The pressure at which TiSiC2 (Cm) reaches the target mean nearest-neighbour distance

The aim is to find the pressure at which TiSiC2 (Cm) has a mean nearest-neighbour distance of 1.927 Å, to within 0.001 Å. Each run uses PBE in the unnamed code. No setting other than 0, 1.5, 3 and 6 GPa is available for a run.

Run one is made at 6 GPa and gives 1.912 Å. So far the result is too low. It is known that pressure usually brings the atoms closer together. The search therefore moves to 3 GPa, which gives 1.921 Å. The last two runs, joined by a straight line, meet the target near 1.0 GPa. Of the available settings, 1.5 GPa is closest. It gives 1.926 Å. This is within the tolerance, and the search ends.

Below, the same runs appear in tabular form, earliest first.

```
pressure (GPa)  mean nearest-neighbour distance (Å)
6                                             1.912
3                                             1.921
1.5                                           1.926
```